The biaxial strain in the (001) plane at which the density of NiPtGe2 (Pmc2_1) reaches 10.68 g/cm³, within 0.02 g/cm³, is determined from PBEsol calculations performed with CP2K 2026.2. The search was confined to the discrete settings 0, +1.2, +2.4 and +3.6 %.

At 0 %, a value of 11.02 g/cm³ is obtained. Because stretching a crystal usually lowers its density and the current value was too high, +2.4 % was chosen for the next run, giving 10.79 g/cm³. Linear estimation based on the last two runs gives a setting of about +3.5 %. The run at +3.6 %, the closest available, results in 10.69 g/cm³. This result is within the tolerance, so the search was concluded.

Every run is reported in the table below in the order in which it was made.

```
strain (%),density (g/cm³)
0,11.02
2.4,10.79
3.6,10.69
```